## Progress on a search of crystals of four elements by mean nearest-neighbour distance

Which of the 13 crystals of four elements reaches a mean nearest-neighbour distance of 2.910 Å, within 0.030 Å? We answer this by calculating candidates one at a time with PBE in Quantum ESPRESSO.

The mean atomic mass is already known for each candidate and is listed in the table below.

| candidate | structure | mean atomic mass (u) |
|---|---|---|
| Hf2SiGeO8 | I-4 | 49 |
| YGaInN3 | I4mm | 53 |
| V2CuAuS4 | P-6m2 | 61 |
| Li3PSe2S2 | Fmm2 | 34 |
| MnZnCd2S4 | Cm | 59 |
| AlGa3PN3 | P3m1 | 39 |
| VInAsN | P3m1 | 64 |
| GaIn2As2P | Imm2 | 80 |
| Sr2Zr2P3Cl3 | Amm2 | 56 |
| AlAgRhRu | F-43m | 85 |
| La2AlPtPb2 | Imm2 | 152 |
| Ba2ZrPbO6 | P4/mmm | 67 |
| Sc3GaTe5Se | Pm | 92 |

A useful guide comes from earlier results for crystals of four elements: where the mean atomic mass is higher, the mean nearest-neighbour distance is mostly larger as well. For the first candidate, Sc3GaTe5Se, the result is 2.755 Å. The result is below the target, which points to a crystal with a higher mean atomic mass. Next is La2AlPtPb2 (152 u), giving 2.917 Å. With this value inside the tolerance, the search is complete and this crystal is the answer.